### Crystals of space group F-43m that contain oxygen with a prescribed maximum zone-centre phonon frequency without LO shift

Which of the 12 crystals of space group F-43m that contain oxygen has a maximum zone-centre phonon frequency without LO shift of 918.34 cm⁻¹, within 8.00 cm⁻¹, is found by calculating candidates in turn with rigid-ion Morse in LAMMPS. From earlier calculations, the bulk modulus of every candidate is known. The values are:

```
candidate  bulk modulus (GPa)
MgAl4CoO8              209.24
ZrSiO4                 106.23
TiGeO4                 103.19
TiSiO4                 108.53
MgCr4NiO8              188.47
Zn4SiSnO8              154.18
SnSiO4                  97.48
TiNi4SiO8              179.59
Mg4TiSnO8              150.87
GeSnO4                  93.01
Mg4ZrSnO8              147.79
Mg4SiGeO8              174.35
```

In earlier results for crystals of space group F-43m that contain oxygen, the bulk modulus and the maximum zone-centre phonon frequency without LO shift mostly move in opposite directions: a higher bulk modulus, a lower maximum zone-centre phonon frequency without LO shift. This trend guides the search among the candidates.

First candidate: MgCr4NiO8, with 838.63 cm⁻¹. Too low, so a lower bulk modulus is chosen: Mg4TiSnO8, at 150.87 GPa. Result: 847.95 cm⁻¹. The value is below the target. The next candidate, TiSiO4, has a lower bulk modulus of 108.53 GPa and yields 1058.20 cm⁻¹. Linear estimate: bulk modulus about 136.69 GPa. Nearest remaining candidate: Mg4ZrSnO8, 147.79 GPa. Result: 920.76 cm⁻¹. The tolerance is met, and the search ends with this crystal.